Finding a crystal with a given effective hole mass among crystals of four elements

In this example we search among 11 crystals of four elements. The goal is an effective hole mass of 0.53 mₑ, within 0.07 mₑ. We run MS2 calculations in VASP, one candidate after another.

Before we start, let us look at what is known. Earlier calculations provide the band gap of each candidate. The table lists them.

```
candidate	structure	band gap (eV)
Ba2TiSnO6	P4/mmm	2.191
Cd4TeSeS2	Cm	0.785
Li2MoGeO6	R-3	2.509
CsSnBrCl2	P4/mmm	0.565
Si5GeSnC5	R3	1.983
Li2TaSbO6	P4/m	2.277
NbAlPb2O6	Pmm2	1.790
MgHgTeSe	Pmm2	0.716
ScNbPb2O6	Amm2	2.864
Sr2ZrHfO6	C2/m	4.038
Cd4Te2SeS	P3m1	0.464
```

Earlier work on crystals of four elements gives us a hint. If the band gap is larger, the effective hole mass is mostly larger as well. We follow this hint when choosing. Our first choice is Cd4TeSeS2. For it we obtain 0.31 mₑ. The value lies below the target. The next candidate should have a larger band gap. NbAlPb2O6 has 1.790 eV, and it gives 0.48 mₑ. NbAlPb2O6 meets the target. Its value is 0.48 mₑ. The search took two runs.